Candidates from 10 single layers are calculated one by one with HSE06@PBE in GPAW 26.7.0 until one has an electron affinity of 4.33 eV within 0.06 eV. All crystal structures were relaxed beforehand with PBE. Earlier calculations give the following values of band gap for the candidates.

| candidate | band gap (eV) |
|---|---|
| PbSe | 1.717 |
| PbCl2 | 4.008 |
| Bi3SbSe6 | 1.201 |
| Ga3In3Te2Se4 | 2.004 |
| CdH2O2 | 3.901 |
| GeBiSbTe2Se2 | 1.246 |
| Bi5SbTe9 | 1.303 |
| Ge4TeSe2S | 1.471 |
| MgZnCd2Cl8 | 5.443 |
| LuBiI6 | 3.838 |

For single layers, earlier results indicate that the electron affinity is mostly smaller where the band gap is larger. This guides the choice.

First, Ge4TeSe2S is calculated, giving 3.14 eV. Being too low, the result calls for a smaller band gap. GeBiSbTe2Se2, with 1.246 eV, gives 4.49 eV. A larger band gap should lower the result, so Bi5SbTe9 (1.303 eV) is calculated next, giving 4.30 eV. This crystal matches the target of 4.33 eV within tolerance and is the one sought, found after three runs.